Which strain along [0001] under uniaxial stress gives Si11Ge3 (R3m) a volume per atom of 20.43 Å³? We accept results within 0.01 Å³. The calculations use LAMMPS 22 Jul 2025 with Tersoff. Only a fixed set of settings can be used. These are -1, -0.5, 0, +0.5 and +1 %.

At 0 %, the first run gives 20.56 Å³. The last run gives a value that is too high. The next setting follows from the fact that stretching a crystal usually gives it more volume. It is -0.5 %, and it gives 20.49 Å³.

By a straight line through the last two runs, the target lies near -0.93 %. The nearest setting is -1 %. It yields 20.43 Å³. This meets the target. The search is over after three runs.